On the biaxial strain in the (001) plane needed for a given minimum direct gap in BaS (rock salt)

The question here is the biaxial strain in the (001) plane at which BaS (rock salt) attains a minimum direct gap of 4.345 eV, within 0.010 eV, and it is answered by calculations with GLLB-SC in GPAW 26.7.0. The structures used here had been relaxed beforehand with PBEsol. Runs could be performed at -2, -1, 0, +1 and +2 % and at no other settings.

Starting at 0 %, the value obtained is 4.465 eV. The value exceeds the target, and with only one run the direction is unknown. A second run at +1 % gives 4.476 eV. The direction was wrong. On the other side, at -1 %, the value is 4.351 eV. Since this is within the tolerance of the target value, the search was complete after three runs.